## Setting strain along [0001] under uniaxial stress to reach a chosen density in CoPd (P3m1)

At which strain along [0001] under uniaxial stress does the density of CoPd (P3m1) reach 10.15 g/cm³, within 0.01 g/cm³? This is determined here through PBE calculations in the unnamed plane-wave code. The admissible settings are limited to -2.4, -1.2, 0, +1.2 and +2.4 %.

The search begins at +1.2 %, which gives 10.20 g/cm³. At this stage the result is too high. It is known that stretching a crystal usually lowers its density. The search therefore moves to +2.4 %, where the value is 10.14 g/cm³. With this result inside the tolerance, the search stops. An interpolation between the runs places the exact value of 10.15 g/cm³ at approximately +2.20 %.